This search aims to find the biaxial strain in the (001) plane at which CuSn3O4 (P4mm) attains a density of 6.146 g/cm³, to within 0.010 g/cm³, using PBE+D3(BJ) calculations in VASP. Only the settings -1.6, -0.8, 0, +0.8 and +1.6 % were available for the calculations, and any answer must be drawn from them.

The first run, at 0 %, gives 6.128 g/cm³.

The value so far was too low. Because stretching a crystal usually lowers its density, the next run used -0.8 %, which gave 6.178 g/cm³. Between -0.8 % and 0 %, two neighbouring settings, the result crosses 6.146 g/cm³, but neither value is close enough to count. The best available is 0 %, which gives 6.128 g/cm³. Interpolating linearly between the two suggests that the target would be met at about -0.29 %.